The question here is which of 13 films that contain lanthanum has a density of states near the Fermi level of 0.895 states/eV per atom, within 0.040 states/eV per atom. The density of states near the Fermi level is calculated with PBEsol in VASP, one candidate at a time. Earlier calculations provide the mean nearest-neighbour distance for all candidates. They are collected here.

| candidate | crystal structure | film | mean nearest-neighbour distance (Å) |
|---|---|---|---|
| LaIrP(110) | I4_1md | 5.8 Å | 2.501 |
| LaMg2ScGa2(110) | – | 9 Å, La at the surface | 2.737 |
| LaB6(111) | Pm-3m | 9.5 Å | 1.828 |
| CaLa2ScCd4(110) | – | 11 Å, Sc at the surface | 3.128 |
| La2Al3Au3(0001) | – | 9 Å, Au at the surface | 2.803 |
| LaZn2(110) | Imma | 3.9 Å | 2.711 |
| LaYSe2(110) | – | 8 Å, Y at the surface | 2.871 |
| LaHg2(11-20) | P6/mmm | 12.5 Å | 3.041 |
| LaPtGe(110) | I4_1md | 6.0 Å | 2.612 |
| La3Mg(111) | – | 12 Å, La at the surface | 3.431 |
| La2Bi(100) | I4/mmm | 6.9 Å | 3.311 |
| LaTiSi2(100) | Pmn2_1 | 7.5 Å | 2.581 |
| LaCo2B2(100) | I4/mmm | 7.1 Å | 2.111 |

The choice is guided by what earlier results show for films that contain lanthanum: where the mean nearest-neighbour distance is larger, the density of states near the Fermi level is mostly higher as well.

1. For the first candidate, La2Al3Au3(0001), the density of states near the Fermi level comes out as 0.644 states/eV per atom.
2. Since the value falls short of the target, LaHg2(11-20) was taken next because of its larger mean nearest-neighbour distance of 3.041 Å. The result is 0.878 states/eV per atom.

LaHg2(11-20) meets the target with 0.878 states/eV per atom. The search took two runs.